### Searching over biaxial strain in the (100) plane for a target volume per atom in TiGa3 (I4/mmm)

The task is to find the biaxial strain in the (100) plane at which TiGa3 (I4/mmm) has a volume per atom of 15.52 Å³. A result within 0.02 Å³ counts. We use PBEsol in Quantum ESPRESSO. The available settings are -0.8, 0, +0.8 and +1.6 %. No values in between can be computed here.

The first run is at 0 %. It gives 15.19 Å³.

We are too low at the moment. Recall that stretching a crystal usually gives it more volume. This points us to +1.6 %, which gives 15.51 Å³. This is close enough to the target of 15.52 Å³. We stop here.